Among 12 crystals that contain silicon, a crystal is sought whose minimum direct gap is 2.75 eV, within 0.10 eV. Each candidate is calculated in turn with LDA, using VASP 6.6.1. Structural relaxation had been carried out earlier with HSE06, not with the method of these calculations.

Each candidate's mean atomic mass is known beforehand and given in the table.

| candidate | structure | mean atomic mass (u) |
|---|---|---|
| SiGeO4 | F-43m | 27.5 |
| SiGe5N8 | Pm | 35.9 |
| ZnSiO3 | R-3 | 28.3 |
| Ag2SiSe3 | Cmc2_1 | 80.1 |
| SiPbO4 | F-43m | 49.9 |
| Cd4SiGeO8 | P2/m | 48.5 |
| SiGeN2O | Cc | 28.9 |
| CdSiN2 | Pna2_1 | 42.1 |
| TiSiO4 | P2_1 | 23.3 |
| HfSiO4 | F-43m | 45.1 |
| TiSiO4 | F-43m | 23.3 |
| Si3N4 | P6_3/m | 20.0 |

Within crystals that contain silicon, earlier data show that crystals with a higher mean atomic mass mostly have a smaller minimum direct gap. This is used to direct the search.

1. The calculation for Si3N4, the first candidate, gives a minimum direct gap of 4.38 eV.
2. The result exceeds the target, so the search turns to a higher mean atomic mass. With SiGe5N8, whose mean atomic mass is 35.9 u, the value is 2.69 eV.

This lies within the tolerance of the target, and the crystal is the one looked for. The search ends after two runs.